**The shear strain between [001] and [100] at which MnFe2Pd3 (P4/mmm) reaches a target mean nearest-neighbour distance**

At which shear strain between [001] and [100] does the mean nearest-neighbour distance of MnFe2Pd3 (P4/mmm) reach 2.688 Å, within 0.002 Å? This is answered by calculations with PBE in VASP 6.6.1. We can perform runs at 0, +1.5, +3 and +4.5 %, but at no other settings.

We begin at +3 %, which yields 2.662 Å. The value lies below the target, and a single point does not tell the direction, so we try +4.5 % next and obtain 2.648 Å. From the last two results a linear estimate of +0.2 % follows. The nearest available setting to this is 0 %, which gives 2.689 Å. The result lies close enough to the target of 2.688 Å, and the search stops after three runs.